Calculations with PBE+D3(BJ), run in SIESTA, can tell us at which biaxial strain in the (0001) plane the volume per atom of ZnS (P6_3mc) comes to 19.553 Å³, within a tolerance of 0.040 Å³. Only the following settings can be computed: -2.25, -1.5, -0.75 and 0 %.

Starting at 0 %, the calculation returns 19.834 Å³. It is known that stretching a crystal usually gives it more volume. Because the result obtained so far is too high, the next run uses -0.75 %, and it yields 19.633 Å³. Continuing in the same direction, to -2.25 %, gives 19.237 Å³, since the previous step had not gone far enough. With the target caught between -2.25 % and -0.75 %, a run at -1.5 % comes next. The result is 19.434 Å³. The target of 19.553 Å³ falls in the gap between two neighbouring settings, -1.5 % and -0.75 %. Both results stay outside the tolerance, so no setting qualifies. The best available is -0.75 %, giving 19.633 Å³, while a straight-line estimate between the two points to about -1.05 %.

The table below lists every run described above, in the order in which it was carried out.

\begin{tabular}{lr}
\hline
strain (\%) & volume per atom (Å³) \\
\hline
0 & 19.834 \\
-0.75 & 19.633 \\
-2.25 & 19.237 \\
-1.5 & 19.434 \\
\hline
\end{tabular}